Here we look for the share of Rb replaced by Cs at which the lattice parameter a of RbF (rock salt) equals 5.988 Å, within 0.020 Å, based on PET-MAD-S 1.6 calculations in UPET 0.3.1. Runs are available only at the following settings: 0, 25, 50, 75 and 100 %.

The first run, at 25 %, gives 5.741 Å. The value is below the target, and a single run cannot tell the direction. A second run at 0 % gives 5.623 Å. From a straight line through the two latest results, the target should be reached at roughly 77 %. At 75 %, the nearest setting available, the result is 5.936 Å. The direction was right, but the step was too small. At 100 %, further along, the result is 6.018 Å. Between 75 % and 100 % there is no available setting, and neither of them comes within the tolerance of the target. The target, 5.988 Å, still lies between their two results. The closer of the pair is 100 %, at 6.018 Å, and a straight-line estimate places the target at about 91 %.